At which biaxial strain in the (001) plane does the in-plane stress of Ti2N (I4_1/amd) reach 7.510 GPa within 2.000 GPa? Determined by calculations with LDA in CP2K. Of all settings, only -3, -1.5, +1.5 and +3 % can be used for runs.

Starting at -1.5 %, the result is -8.555 GPa. The value so far is too low. Since more stretching needs more tensile stress, the next setting is +3 %, which gives 12.840 GPa. By a straight line through the last two runs, the target lies at about +1.9 %. Run at +1.5 %, the nearest available: 7.083 GPa. The search is complete after three runs, as this result lies within tolerance.